The aim is to find which of 12 crystals that contain lanthanum has an elastic constant C13 of 89 GPa, to within 2 GPa. The elastic constant C13 is calculated with MACE-MPA-0 in MACE 0.3.16, one candidate at a time.

For each candidate, the formation energy is already known from previous calculations and is tabulated below.

| candidate | structure | formation energy (eV/atom) |
|---|---|---|
| La2Ti2SeO5 | P4/mmm | -2.892 |
| LaLuAl2O6 | P4/mmm | -3.373 |
| LaScB2O6 | R-3 | -3.230 |
| LaTlSeS | R3m | -1.505 |
| LaAl2C | P6_222 | -0.023 |
| LaLuBiP | R3m | -1.196 |
| Na2LaNdO4 | I-4m2 | -2.810 |
| LaYAl2O6 | R3 | -3.219 |
| LaIn2Sn | P4/mmm | -0.552 |
| LaInRh2Sb | I4mm | -0.680 |
| LaInCu2Te2O2 | P4mm | -1.278 |
| KLaSn2O6 | P4/mmm | -2.270 |

The choice is guided by earlier results for crystals that contain lanthanum: within that group, those with a higher formation energy mostly show a lower elastic constant C13.

Beginning with LaIn2Sn, the result is 33 GPa.

Too low, so the search moves to a lower formation energy. La2Ti2SeO5, at -2.892 eV/atom, yields 50 GPa.

This is too low, so the next candidate has a lower formation energy: LaLuAl2O6, with -3.373 eV/atom. It gives 119 GPa.

A linear estimate from the last two results places the target at a formation energy of about -3.164 eV/atom. The nearest remaining candidate is LaYAl2O6, at -3.219 eV/atom, which yields 83 GPa.

The value is too low. A crystal with a lower formation energy is taken next, LaScB2O6 (-3.230 eV/atom), and gives 88 GPa.

The search therefore ends here, after five runs, with this crystal as the answer.